To find the biaxial strain in the (001) plane that brings the mean nearest-neighbour distance of Ga3AsPN (Cm) to 2.127 Å within 0.001 Å, runs with PET-MAD-S 1.6 in UPET 0.3.1 are made at several settings. Runs could be performed at -0.5, 0, +0.5 and +1 % and at no other settings.

Starting at 0 %, the value obtained is 2.119 Å.

Here the value was too low, and stretching a crystal usually moves its atoms apart. The next setting chosen on that basis was +1 %, giving 2.127 Å. Since this is within the tolerance of the target value, the search was complete after two runs.